Tuning the Fermi velocity of ZrN (rock salt) by biaxial strain in the (001) plane

The Fermi velocity of ZrN (rock salt) should come to 10.83 ×10⁵ m/s, within 0.04 ×10⁵ m/s. The biaxial strain in the (001) plane that achieves this is sought with LDA in CP2K. At -3, -1.5, 0, +1.5 and +3 % a run is possible, and at no other setting.

A first calculation at 0 % returns 10.64 ×10⁵ m/s.
Too low so far. With a single point the direction is unknown, so +1.5 % is tried next, giving 10.34 ×10⁵ m/s.
From the last two runs, a linear estimate gives roughly −0.9 %. −1.5 % is the nearest setting on offer, and it yields 10.72 ×10⁵ m/s.
Drawing a straight line through the last two results puts the target at about −2.4 %. The run at −3 %, the nearest setting, gives 10.82 ×10⁵ m/s.
That is within the tolerance of the target, so the search ends.